To find the pressure at which CoSi (P2_13) has a lattice parameter a of 4.365 Å (within 0.002 Å), I ran a series of PBEsol calculations in VASP. No settings other than 0, 1.5, 3 and 4.5 GPa can be used for the runs.

At 0 GPa, the calculation gives 4.386 Å.

Because pressure usually shortens the lattice parameters, and the current value is too high, the appropriate next step is 1.5 GPa. The run there gives 4.377 Å.

A straight line through the last two runs reaches the target at about 3.5 GPa. The nearest available setting is 3 GPa, which gave 4.369 Å.

That moved toward the target without reaching it. Continuing in the same direction to 4.5 GPa gave 4.360 Å.

The target of 4.365 Å falls between the results obtained at the neighbouring settings 3 GPa and 4.5 GPa. Neither is within the tolerance, so no setting is found. The closest result is the one for 3 GPa, namely 4.369 Å. A linear estimate between the two points gives about 3.7 GPa.